Matching a target gap between filled and empty levels within a set of point defects in crystals that contain bismuth

In this example we have 13 point defects in crystals that contain bismuth and want to find one whose gap between filled and empty levels is 1.198 eV, within 0.080 eV. The gap between filled and empty levels is calculated for one candidate at a time, using r2SCAN in the unnamed plane-wave code. The distance to the site's neighbours of each candidate is already known from earlier calculations, and the table below lists it.

```json
[
  {"candidate": "Li3Bi", "crystal structure": "Fm-3m", "defect": "S-doped, cell of 32 atoms", "mean distance to neighbours (Å)": 2.7216},
  {"candidate": "Bi2TeO2", "crystal structure": "I4/mmm", "defect": "10% Sb", "mean distance to neighbours (Å)": 2.1374},
  {"candidate": "AlIn3BiAs3", "crystal structure": "Amm2", "defect": "Si-doped, cell of 32 atoms", "mean distance to neighbours (Å)": 2.5328},
  {"candidate": "B3BiO6", "crystal structure": "C2", "defect": "Sn-doped, cell of 40 atoms", "mean distance to neighbours (Å)": 2.0094},
  {"candidate": "Y3BiO3", "crystal structure": "C2/m", "defect": "Se-doped, cell of 28 atoms", "mean distance to neighbours (Å)": 2.7555},
  {"candidate": "GaInBiAs", "crystal structure": "R3m", "defect": "Pb-doped, cell of 28 atoms", "mean distance to neighbours (Å)": 2.8811},
  {"candidate": "Bi2O3", "crystal structure": "P31c", "defect": "As-doped, cell of 40 atoms", "mean distance to neighbours (Å)": 1.8054},
  {"candidate": "YScPt2Bi2", "crystal structure": "P-4m2", "defect": "Sn-doped, cell of 24 atoms", "mean distance to neighbours (Å)": 2.7501},
  {"candidate": "Ca2NbBiO6", "crystal structure": "Amm2", "defect": "Sr-doped, cell of 40 atoms", "mean distance to neighbours (Å)": 2.5182},
  {"candidate": "Ca4Bi2O", "crystal structure": "I4/mmm", "defect": "25% Te", "mean distance to neighbours (Å)": 3.3064},
  {"candidate": "SrAgBiSe3", "crystal structure": "P2_1/m", "defect": "Sb-doped, cell of 24 atoms", "mean distance to neighbours (Å)": 2.9190},
  {"candidate": "Bi2SeO2", "crystal structure": "I4/mmm", "defect": "Ga-doped, cell of 25 atoms", "mean distance to neighbours (Å)": 1.8953},
  {"candidate": "AlInBiAs", "crystal structure": "R3m", "defect": "Se-doped, cell of 28 atoms", "mean distance to neighbours (Å)": 2.7397}
]
```

A helpful pattern comes from earlier results for point defects in crystals that contain bismuth: when the distance to the site's neighbours is larger, the gap between filled and empty levels is mostly smaller. We use this to decide where to look.

The first candidate is S-doped Li3Bi, and the calculation gives a gap between filled and empty levels of 0.000 eV.

The result is too low. Following our rule, we turn to Bi2TeO2 with 10% Sb, which has a smaller distance to the site's neighbours of 2.1374 Å, and obtain 0.255 eV.

To bring the value up toward the target, we pick a crystal with a smaller distance to the site's neighbours, namely As-doped Bi2O3 with 1.8054 Å. It yields 2.051 eV.

Estimate by straight line: distance to the site's neighbours ≈ 1.9631 Å. Next Sn-doped B3BiO6 (2.0094 Å): 1.233 eV.

That is close enough to 1.198 eV, which makes this crystal the one we wanted. We needed four runs to find it.